# The share of Hg replaced by Cd at which ZnHgS2 (Cm) attains a prescribed lattice parameter c

Calculations with PBE, carried out in VASP, are used to find the share of Hg replaced by Cd at which ZnHgS2 (Cm) has a lattice parameter c of 6.5933 Å, to within 0.0030 Å. At settings other than 0, 33.3, 66.7 and 100 %, no runs could be done.

The search begins at 66.7 %, where the result is 6.5769 Å. As the value is too low and its dependence on the setting is not yet known, a second calculation is performed at 0 %. It yields 6.6094 Å. By a linear estimate based on the last two runs, the target lies at about 33 %. The next run is therefore at 33.3 %, with the result 6.5937 Å. This lies within the tolerance, and the search ends after three runs.